Which strain along [001] under uniaxial stress gives NbAlCoRu (P4mm) a density of states near the Fermi level of 0.68 states/eV per atom, within 0.01 states/eV per atom? We answer this with PBE calculations in FLEUR MaX-R8.1. All structures here are relaxed beforehand with PBEsol. Here the calculation accepts only a few settings, namely -1, 0, +1 and +2 %.

Our first setting is 0 %. It gives 0.72 states/eV per atom. The value lies above the target. A single run gives no direction, so we add a second run at +1 %, which gives 0.75 states/eV per atom. The last two runs, joined by a straight line, put the target at about −1.3 %. We take −1 % as the nearest setting and find 0.69 states/eV per atom. That value lies close enough to the target, 0.68 states/eV per atom, and we stop after three runs.